The aim here is to find the strain along [100] under uniaxial stress at which the mean nearest-neighbour distance of Mg2Zn3O5 (Imm2) reaches 1.9662 Å, within 0.0004 Å. This is done with calculations using PBEsol in VASP. Calculations can only be carried out at the following settings: -2, -1, 0, +1 and +2 %.

The search starts at 0 %, where the result is 1.9701 Å. Because stretching a crystal usually moves its atoms apart, and the value at this point is too high, it makes sense to move to -1 %. This run gave 1.9680 Å. Following a straight line through the last two points, the target should be reached at about -1.9 %. At -2 %, the closest setting available, the result is 1.9659 Å. This meets the target: at -2 %, the value is 1.9659 Å, after three runs in total.

For reference, the runs described so far are summarised below in the order in which they were done.

| strain (%) | mean nearest-neighbour distance (Å) |
|---|---|
| 0 | 1.9701 |
| -1 | 1.9680 |
| -2 | 1.9659 |